Question: which of the 9 crystals that contain tin has a mean nearest-neighbour distance of 2.207 Å, within 0.020 Å? I calculate the mean nearest-neighbour distance with PET-OMat-S in UPET, one candidate at a time.

Known mean atomic mass of each candidate:

<table>
<tr><th>candidate</th><th>mean atomic mass (u)</th></tr>
<tr><td>CdAuSn2 (P-3m1)</td><td>137</td></tr>
<tr><td>SnBi (Cmce)</td><td>164</td></tr>
<tr><td>Cu3Sn (Fm-3m)</td><td>77</td></tr>
<tr><td>Sn3P2N2 (P2_1/m)</td><td>64</td></tr>
<tr><td>CaSnPbCl6 (P312)</td><td>64</td></tr>
<tr><td>Fe7Sn4 (P-6m2)</td><td>79</td></tr>
<tr><td>MnAl2FeSn2 (P-4m2)</td><td>67</td></tr>
<tr><td>Cu3Ag3SnSb (Pmm2)</td><td>94</td></tr>
<tr><td>Si4Ge6SnPb (Cm)</td><td>73</td></tr>
</table>

I go by a trend from earlier results for crystals that contain tin: the ones with a higher mean atomic mass mostly also have a larger mean nearest-neighbour distance.

Run 1 is Cu3Ag3SnSb, giving 2.780 Å.

Above target, so I go to Sn3P2N2, with a lower mean atomic mass of 64 u, and get 2.206 Å.

This is the crystal sought. Search finished after two runs.